Which of 9 sheets that contain hafnium has an ionisation energy of 5.61 eV, within 0.03 eV? I calculated the ionisation energy for one candidate at a time, using LDA in VASP.

Previous calculations provide the mean nearest-neighbour distance for all candidates, as follows:

```
candidate   mean nearest-neighbour distance (Å)
Hf2Se3S                                    2.58
HfPt2S6                                    2.39
ZrHfSe4                                    2.64
ZrHf2Se3S3                                 2.55
Hf3TeSeS4                                  2.56
HfO2                                       2.07
HfS2                                       2.51
ZrHfPtS6                                   2.43
ZrHfP2I2                                   2.70
```

In earlier results for sheets that contain hafnium, the ionisation energy was mostly lower where the mean nearest-neighbour distance was larger. I took this as the guide for the search.

1. HfS2 comes first. The calculation gives 6.40 eV.
2. That is too high, so the next candidate has a larger mean nearest-neighbour distance: ZrHfP2I2, at 2.70 Å. It gives 4.79 eV.
3. The linear estimate from the last two results is a mean nearest-neighbour distance of about 2.60 Å. The closest remaining candidate is Hf2Se3S, at 2.58 Å, giving 5.71 eV.
4. The value is too high, so a larger mean nearest-neighbour distance is needed. ZrHfSe4, at 2.64 Å, gives 5.61 eV.

This is the crystal in question. The search is finished after four runs.